The question addressed is at which pressure the volume per atom of PbF4 (I4/mmm) reaches 13.80 Å³, within 0.10 Å³. This is answered by PBE+D3(BJ) calculations in VASP. For this question, results can be obtained at 0, 2, 4 and 8 GPa only.

A first run was made at 0 GPa, giving 15.38 Å³. It is known that pressure lowers the volume per atom. As the current value is too high, 2 GPa is chosen for the next run, and a value of 14.40 Å³ is obtained. A straight line through the last two runs reaches the target at about 3.2 GPa. The nearest available setting, 4 GPa, was run next and gave 13.78 Å³. The result lies within the tolerance of the target, and no further runs are made. In total, three runs were required.